**Finding the right strain along [010] under uniaxial stress for a target density of WSiGe (Cm)**

The question here: at what strain along [010] under uniaxial stress does the density of WSiGe (Cm) reach 11.37 g/cm³, within 0.01 g/cm³? We answer it with PBEsol calculations in GPAW 26.7.0. In this set of calculations, runs are possible at -4.5, -3, -1.5 and 0 % and nowhere in between.

We start at 0 % and get 11.11 g/cm³. We are too low at the moment. Recall that stretching a crystal usually lowers its density. Following that, we try -3 % next, which gives 11.29 g/cm³. From a linear estimate, the target should lie near -4.3 %. The closest setting available is -4.5 %, giving 11.37 g/cm³. That meets the target, so we stop after three runs.